At which biaxial strain in the (001) plane does the density of SrF2 (fluorite) come to 4.65 g/cm³, within 0.02 g/cm³? Calculations with LDA in ABINIT give the answer. Calculations are available only at the following settings: -1.5, 0, +1.5 and +3 %.

The search begins with a run at -1.5 %. The result is 4.69 g/cm³.

At this point the result is too high. It is known that stretching a crystal usually lowers its density. The search therefore continues with 0 %, and the value becomes 4.60 g/cm³.

For the settings available, 4.65 g/cm³ cannot be hit. It lies between the results of the neighbouring settings -1.5 % and 0 %, and neither is within the tolerance. The nearest result is 4.69 g/cm³, from -1.5 %. Drawing a straight line between the two gives about -0.8 % for the target.